The target is a minimum direct gap of 6.612 eV, with a tolerance of 0.200 eV, among 9 crystals with the wurtzite structure. Each candidate is calculated separately with PBE0 in PySCF 2.15.1. All geometries come from an earlier relaxation with r2SCAN.

The table below gives the known mean atomic mass of each candidate.

```
candidate,mean atomic mass (u)
CuCl,49
BP,21
InAs,95
AlN,20
SiGe,50
BN,12
SiSn,73
BAs,43
CuI,95
```

Earlier results for crystals with the wurtzite structure show that those with a higher mean atomic mass mostly have a smaller minimum direct gap. That guides the choice of the next candidate. The first candidate is BAs, with a minimum direct gap of 3.756 eV. Since the value falls short, a candidate with a lower mean atomic mass comes next. That is BN (12 u), which gives 10.725 eV. From the last two results, the linear estimate is a mean atomic mass of about 30 u. Among those left, BP is nearest with 21 u. It gives 4.390 eV. A straight line through the last two results puts the target at a mean atomic mass of about 18 u. Of the remaining candidates, AlN comes closest with 20 u, and it gives 6.507 eV. The value is acceptably close to 6.612 eV, which makes this crystal the answer.